This section determines, by PET-OMat-S calculations in UPET, the strain along [010] under uniaxial stress for which the maximum zone-centre phonon frequency without LO shift of TiSi (Pnma) is 434.1 cm⁻¹, within 0.6 cm⁻¹. Calculations can be carried out only at the following settings: -1, -0.5, 0, +0.5 and +1 %.

Starting at 0 %, the calculation gives 440.6 cm⁻¹. Since the value is too high and its dependence on the setting is not yet known, a further run is made at −1 %. It gives 447.1 cm⁻¹. Drawing a straight line through the two latest results gives about +1.00 % for the target. The run is made at +1 %, the nearest available setting, and yields 434.4 cm⁻¹. This satisfies the tolerance. In total the search comprised three runs.